For NaInSe2 (R-3m), the mean nearest-neighbour distance should come to 2.850 Å, within 0.002 Å. Calculations with SevenNet-l3i5 in SevenNet 0.13.0 determine the biaxial strain in the (0001) plane needed. Calculations are available only at the following settings: -3.6, -2.4, -1.2 and 0 %.

The search begins at 0 %, with a result of 2.862 Å. So far the result is too high. It is known that stretching a crystal usually moves its atoms apart. The search therefore continues with -2.4 % and obtains 2.838 Å. From the last two runs, a linear estimate gives about -1.2 %. The closest available setting, -1.2 %, yields 2.850 Å. With this value inside the tolerance, no further runs are needed.